Among 10 crystals of space group I-4, one with a Debye temperature of 251 K (tolerance 7 K) is sought. Candidates are calculated one by one using PET-OMat-S in UPET. Starting point: mean nearest-neighbour distance per candidate, from earlier calculations.

```
candidate,mean nearest-neighbour distance (Å)
Ga2HgS4,2.352
HfGe5Pb4,2.730
GaCuHg2Te4,2.678
Ga2HgSe4,2.495
Ga2HgTe4,2.705
LiSnBO4,1.631
Hg2GeSnAs4,2.570
Be2GeSnAs4,2.344
ZnAgAuGeTe4,2.702
InTlCu2Se4,2.502
```

Earlier results for crystals of space group I-4 show that those with a larger mean nearest-neighbour distance mostly have a lower Debye temperature. This guides the choice of candidates.

Run 1: Ga2HgSe4, 197 K. Since the result is below target, Be2GeSnAs4 is chosen for its smaller mean nearest-neighbour distance of 2.344 Å. It gives 347 K. The value exceeds the target. Next is Ga2HgS4, which has a larger mean nearest-neighbour distance (2.352 Å). Result: 248 K. This is the crystal that was looked for, and the search ends.